Target maximum zone-centre phonon frequency without LO shift of Li3N (P6/mmm): scan over strain along [0001] under uniaxial stress

This search looked for the strain along [0001] under uniaxial stress at which Li3N (P6/mmm) had a maximum zone-centre phonon frequency without LO shift of 716.9 cm⁻¹, within 4.0 cm⁻¹. All runs used PBEsol in Quantum ESPRESSO. The available settings were -1, -0.5, 0, +0.5 and +1 %, and no runs were made at other values.

We started at 0 %, which gave 682.3 cm⁻¹. This came out too low, but one run alone did not show the direction, so a second run followed at -0.5 %, giving 699.9 cm⁻¹. Drawing a straight line through the last two results gave about -0.98 % for the target. The run at -1 %, the nearest possible setting, gave 717.9 cm⁻¹. With this result inside the tolerance, the search was complete after three runs.